## Looking through crystals that contain zinc for a given volume per atom

The task here is to find, among 11 crystals that contain zinc, a crystal whose volume per atom is 20.5 Å³ within 0.5 Å³. Each candidate is calculated in turn with SevenNet-0 in SevenNet. The mean atomic mass of each candidate is already known and is listed in the table below.

| candidate | structure | mean atomic mass (u) |
|---|---|---|
| MgZn3Se4 | P3m1 | 67 |
| MgZnGa4N4F4 | F-43m | 36 |
| Zn2Be2SeS3 | P3m1 | 40 |
| ZnSe | P6_3mc | 72 |
| ZnSiBi2 | I-42d | 128 |
| Mn2ZnO4 | I4_1/a | 34 |
| Zn2NiPd | P4/mmm | 74 |
| ZnSiP2 | I-42d | 39 |
| CdZnS2 | R-3m | 60 |
| ZnSn2Se3 | I4/mmm | 90 |
| ZnS | P6_3mc | 49 |

We know from earlier results that, within crystals that contain zinc, a higher mean atomic mass usually comes with a larger volume per atom, and we let this guide the choice.

1. We begin with ZnSiP2, whose volume per atom comes out at 19.3 Å³.
2. The result lies below the target, and we therefore turn to a crystal with a higher mean atomic mass: ZnS, whose mean atomic mass is 49 u. It gives 20.2 Å³.

The result agrees with the target within the tolerance, so the search ends with this crystal.